Density of CsPbI3 (cubic perovskite) as a function of pressure

Target: a density of 4.94 g/cm³ for CsPbI3 (cubic perovskite), within 0.04 g/cm³. Setting varied: pressure. Method: PBE+D3(BJ) in CP2K 2026.2. Values are available at 0, 1, 2 and 4 GPa. Other settings have no entries.

At 0 GPa, the first run gives 4.70 g/cm³. The current value is too low. The next setting is 2 GPa, because pressure raises the density. The result is 5.15 g/cm³. Drawing a straight line through the last two results puts the target near 1.1 GPa. The closest setting we can use is 1 GPa. The result is 4.94 g/cm³. This is close enough to 4.94 g/cm³. The search is complete.

The following table gives every run in order.

```
pressure (GPa)	density (g/cm³)
0	4.70
2	5.15
1	4.94
```